### Adjusting biaxial strain in the (010) plane to reach a target density in In3Au4Sn (Pmm2)

The aim is to find the biaxial strain in the (010) plane at which the density of In3Au4Sn (Pmm2) reaches 11.734 g/cm³, within 0.020 g/cm³, using PET-OMat-S calculations in UPET. For now, the runs are limited to the settings -3, -1.5, 0, +1.5 and +3 %.

The first run, at +3 %, gives 11.643 g/cm³. Our value at this stage is too low, and stretching a crystal usually lowers its density. The next setting is therefore 0 %, with a result of 11.817 g/cm³. Following a linear estimate from the last two results, the target lies near +1.4 %, so the next run is at +1.5 %. It gives 11.727 g/cm³. Here the result falls within the tolerance around the target 11.734 g/cm³, and the search ends.

All of the runs mentioned above appear in the following table, in the order they were carried out.

```
strain (%),density (g/cm³)
3,11.643
0,11.817
1.5,11.727
```